Which of 11 point defects in crystals that contain aluminium has a maximum gap near the Fermi level of 2.54 eV, to within 0.07 eV? The maximum gap near the Fermi level is obtained candidate by candidate from PBE calculations in VASP 6.6.1. From earlier calculations, the candidates have the following values of distance to the site's neighbours.

```
candidate   crystal structure                                                                 defect  mean distance to neighbours (Å)
LaScAlBiO6                 R3                                             Sn-doped, cell of 40 atoms                            2.082
AlGa2N3                  P3m1                                              S-doped, cell of 24 atoms                            2.297
Al5As4P                  Imm2                                             Sn-doped, cell of 30 atoms                            2.627
AlSb                   Cmc2_1  Si-doped, +1.2% biaxial strain in the (11-20) plane, cell of 32 atoms                            2.710
Al2O3                     R3m                        16.7% N, −2% biaxial strain in the (0001) plane                            2.058
Al2In3AsP4                 Cm                                             Ti-doped, cell of 30 atoms                            2.451
GaAlP2                    R3m                                                               14.3% Si                            2.301
Al3GaAsP3                Pmm2                                             Hg-doped, cell of 32 atoms                            2.550
KAlTeSe                  Fmmm                                             Cd-doped, cell of 32 atoms                            2.784
AlGa3P4                 P-43m                                                               16.7% Hg                            2.506
AlN                  wurtzite                                              C-doped, cell of 36 atoms                            1.966
```

For point defects in crystals that contain aluminium, previous results show a smaller maximum gap near the Fermi level in most cases where the distance to the site's neighbours is larger. This relation directs the search. For the first candidate, Sn-doped LaScAlBiO6, the calculation gives 2.42 eV. As the result falls short of the target, the next candidate has a smaller distance to the site's neighbours. This is Al2O3 with 16.7% N, at 2.058 Å, which gives 2.49 eV. With its result inside the tolerance, this crystal is the one sought, and no further candidates are examined.